### Reaching a set bulk modulus in VZn3 (Cu3Au type) by varying the pressure

I looked for the pressure at which the bulk modulus of VZn3 (Cu3Au type) hits 170 GPa (tolerance 2 GPa), using PET-OMAD-S in UPET 0.3.1. Runs are only available at 0, 2, 4 and 8 GPa.

Starting at 0 GPa: 132 GPa.
Since the starting run used an extreme setting and fell short, everything left lies on one side of it. 4 GPa is next and gives 142 GPa.
Right direction, but not far enough, so next is 8 GPa: 170 GPa.
This is within the tolerance, and the search is done.